Screening crystals of the CsCl type for a chosen linear thermal expansion coefficient at 300 K

Which of these 12 crystals of the CsCl type has a linear thermal expansion coefficient at 300 K of 24 ×10⁻⁶/K, within 2 ×10⁻⁶/K? To answer that, the candidates were calculated one at a time with PBEsol in Quantum ESPRESSO 7.5. We already have the Debye temperature of each candidate from previous calculations. They are:

```
candidate  elastic Debye temperature (K)
SrLi                               186.9
RbCl                               197.3
TiOs                               440.6
LiMg                               440.1
YMg                                274.1
GaIr                               254.0
MgHg                               153.0
RbBr                               159.2
MnSi                               651.2
RuSi                               534.1
ScCu                               370.7
ZrRu                               389.3
```

A helpful pattern from earlier work on crystals of the CsCl type is that those with a higher Debye temperature mostly have a smaller linear thermal expansion coefficient at 300 K. We can use that to decide which candidate to try. For the first run I took GaIr, and the result is 10 ×10⁻⁶/K. This is less than the target, which points toward a lower Debye temperature. MgHg, with 153.0 K, gives 25 ×10⁻⁶/K. That is close enough to 24 ×10⁻⁶/K, so the search stops with this crystal.